Crystals with the half-Heusler structure that contain silicon screened by formation energy

We seek, among 8 crystals with the half-Heusler structure that contain silicon, one whose formation energy is -0.1811 eV/atom within 0.0300 eV/atom, calculating the formation energy of one candidate at a time with LDA in SIESTA 5.4.2. The table lists the mean nearest-neighbour distance of each candidate as obtained in earlier calculations.

| candidate | mean nearest-neighbour distance (Å) |
|---|---|
| TaNiSi | 2.411 |
| HfPtSi | 2.598 |
| VRuSi | 2.441 |
| NbNiSi | 2.417 |
| VPtSi | 2.481 |
| HfNiSi | 2.458 |
| NiPtSi | 2.389 |
| VIrSi | 2.453 |

Among crystals with the half-Heusler structure that contain silicon, a larger mean nearest-neighbour distance has mostly gone with a lower formation energy in earlier results. The choice of candidate follows this trend. For HfNiSi, the first candidate, the formation energy is -0.8929 eV/atom. Below the target, so the choice moves to a smaller mean nearest-neighbour distance. NiPtSi (2.389 Å) gives -0.1847 eV/atom. The target is -0.1811 eV/atom, and this crystal meets it. Total: two runs.